The search covers 12 crystals that contain aluminium, and ends when a candidate with an effective electron mass of 0.117 mₑ, within 0.020 mₑ, is found. Each SCAN calculation is done in VASP 6.6.1. For reference, the table below lists the band gap of every candidate from previous calculations.

```
candidate	structure	band gap (eV)
AlBN2	R3m	3.75
ZrAlAg2BO6	R3m	1.37
KZr2AlO6	Amm2	3.56
LuTa2AlO8	P2	4.18
AlGaInAs3	P3m1	0.40
AlBiO3	I4/mcm	1.86
AlGaIn2N4	I-4	1.33
AlHO2	Pa-3	6.52
Al3SbAs2	P3m1	0.98
YAlN2	P4/mmm	0.85
ZnAlPS	R3m	2.55
LuSc2AlO6	P-6m2	3.96
```

Earlier results for crystals that contain aluminium show that those with a larger band gap mostly have a larger effective electron mass, which guides the choice of candidate.

The first candidate is AlBiO3, with an effective electron mass of 0.230 mₑ. As the result is too high, the search moves to a smaller band gap, choosing ZrAlAg2BO6 (1.37 eV). This gives 0.373 mₑ. For ZrAlAg2BO6 the result moves away from the target, which shows that the band gap does not decide everything. As the result is too high, the search moves to a smaller band gap, choosing YAlN2 (0.85 eV). This gives 0.123 mₑ. The search is complete after three runs, as this is the crystal sought.